Among 11 crystals that contain europium, one with a longitudinal speed of sound of 6.61 km/s is sought. The tolerance is 0.07 km/s. Candidates are calculated one after the other with PET-OMat-S in UPET. For each candidate, the volume per atom is known from previous calculations. The table collects these values.

| candidate | structure | volume per atom (Å³) |
|---|---|---|
| LaEuP2O8 | I-4m2 | 13.72 |
| KEuZn5Pd5 | Cmm2 | 18.75 |
| KEuCu5Pd5 | Cmm2 | 17.45 |
| SrEuSi2Ge2 | Imm2 | 23.45 |
| EuSnN2 | P3m1 | 18.47 |
| Ba2EuSi6 | P-3m1 | 23.99 |
| LaEuTi2O6 | P4/mmm | 12.32 |
| Eu2MnCrSb4 | Imm2 | 26.31 |
| EuMnO2 | R-3m | 13.93 |
| LaEuVPO8 | I-4m2 | 14.60 |
| SrEuSi3Ge | Imm2 | 22.68 |

Earlier results for crystals that contain europium show a trend. Those with a larger volume per atom mostly have a lower longitudinal speed of sound. This guides the choice. The rule applies only to crystals that contain europium.

The opening candidate is SrEuSi2Ge2, with a result of 3.91 km/s. That is too low. The next candidate has a smaller volume per atom. It is LaEuTi2O6, with a volume per atom of 12.32 Å³. It gives 6.65 km/s. This is the crystal sought. The search is complete.